The aim is to find, among 16 crystals of space group Imm2, one with a Debye temperature of 590.33 K (tolerance 10.00 K). Each candidate is calculated in turn with MACE-MPA-0 in MACE 0.3.16. The mean atomic mass of each candidate is already known:

| candidate | mean atomic mass (u) |
|---|---|
| Al2CoRh | 54 |
| Mg2SiH2O5 | 16 |
| Ti3Al3CoIr2Ru3 | 81 |
| SrGe6N8 | 42 |
| NbNiPt | 116 |
| TaReTe2S2 | 114 |
| CoNiPdSi6 | 44 |
| SiGeSn2O8 | 39 |
| ZrHfVN3 | 60 |
| ZrHfNb2Si8 | 57 |
| ZnCd4Te5 | 115 |
| AlGa4As5 | 68 |
| Mg2CdSe2S | 59 |
| Al3Ga2AsP4 | 42 |
| Al3As2P | 44 |
| HfTiNbN3 | 60 |

Among crystals of space group Imm2, a higher mean atomic mass has mostly gone with a lower Debye temperature in earlier results, so the search uses that.

I started with NbNiPt. Result: 340.94 K. Too low, so next a crystal with a lower mean atomic mass: ZrHfVN3 (60 u), which gives 551.85 K. From a straight-line estimate the target should lie at a mean atomic mass of about 50 u. Next is Al2CoRh (54 u), giving 549.58 K. The rule of thumb fails for Al2CoRh: its result is further from the target, so mean atomic mass is not all that counts. Since the value is too low, a lower mean atomic mass is needed. Al3As2P, with 44 u, gives 409.93 K. For Al3As2P the value moved away from the target. The tendency with mean atomic mass does not hold here. Since the value is too low, a lower mean atomic mass is needed. SiGeSn2O8, with 39 u, gives 595.38 K. This crystal meets the target within the tolerance. Total: five runs.